We want the share of Sn replaced by Si at which K2SnO3 (Pnma) has a lattice parameter b of 10.0890 Å, within 0.0500 Å. To find it, runs are made with SevenNet-0+D3(BJ) in SevenNet. Calculations can be run only at the following settings: 0, 25, 50, 75 and 100 %.

We begin at 0 %, which gives 10.4047 Å. With the first setting already at the limit of the range and its result too high, every remaining candidate lies on one side. Next in line is 25 %, with a result of 10.2209 Å.

Drawing a straight line through the last two results, we expect the target at about 43 %. The nearest setting we can use is 50 %. It gives 9.9759 Å. No available setting meets the tolerance. The neighbouring settings 25 % and 50 % give results on either side of 10.0890 Å, and the closest is 50 %, at 9.9759 Å. Interpolating linearly between them, the target would be reached at roughly 38 %.